Among 12 crystals that contain tellurium, one with an effective hole mass of 0.440 mₑ, within 0.010 mₑ, is sought. Calculations with PBE in Quantum ESPRESSO 7.5 are run one candidate at a time. The crystal structures were relaxed beforehand with another method, PBEsol.

The table below shows the band gap for each candidate. The values come from earlier calculations.

```
candidate          band gap (eV)
B2Te5 (I4/m)                0.63
Mg4TeSe3 (P3m1)             1.72
LaMg2Te3F (P-6m2)           1.46
GaAgTeSe (Cc)               0.31
CaPbTe2 (R-3m)              1.48
Zn4TeSe3 (P3m1)             0.60
Zn2TeS (R3m)                0.37
Pb3TeSeS (I4mm)             0.33
BiSbTe3 (Pnma)              0.30
Mn4Te3Se (Pm-3m)            0.30
La8Te3Se3N4 (Pm)            0.73
Zn2TeSe (P3m1)              0.56
```

We choose candidates using a trend in earlier results for crystals that contain tellurium. In these, the effective hole mass is mostly larger when the band gap is larger.

We start with BiSbTe3, which gives 0.169 mₑ.

Since the value is too low, we move to a larger band gap. The candidate is B2Te5 (0.63 eV), which gives 0.303 mₑ.

Too low. A crystal with a larger band gap is next. LaMg2Te3F has 1.46 eV and gives 0.435 mₑ.

The value fits the target within the tolerance. The search ends after three runs.